Question: which of these 13 crystals that contain mercury reaches a minimum direct gap of 2.6 eV, within 0.1 eV? We answer it with HSE06@PBE in GPAW, one candidate per run. The crystal structures were relaxed beforehand with another method, r2SCAN. We already know the mean atomic mass of all candidates. The table gives it.

```
candidate           mean atomic mass (u)
Li4HgP2 (R-3m)                        41
MgCd2HgSe4 (Cm)                       96
HgTe (P3_121)                        164
MgAg2HgAs2S6 (P1)                     65
MgCd2HgTe4 (Cm)                      120
KHgSe (C2/m)                         106
Mg2ZnHgTe3S (Pmm2)                    91
SrHgO2 (R-3m)                         80
CsHgAs3O6 (R3)                        59
MgCdHg2S4 (Pmm2)                      83
MgZnCdHg3Te6 (P1)                    131
MgHgTe2 (R3m)                        120
Be5HgTe6 (Cm)                         84
```

Earlier results for crystals that contain mercury show a pattern. Those with a higher mean atomic mass mostly have a smaller minimum direct gap. This guides our choice.

The first candidate is MgCdHg2S4. The calculation gives 1.6 eV. Too low. We move to a lower mean atomic mass and choose CsHgAs3O6, whose mean atomic mass is 59 u. The result is 3.1 eV. A linear estimate from the last two results gives a mean atomic mass of about 67 u. Among the crystals left, MgAg2HgAs2S6 is nearest, at 65 u. It gives 2.6 eV. The search ends here, after three runs. This is the crystal we looked for.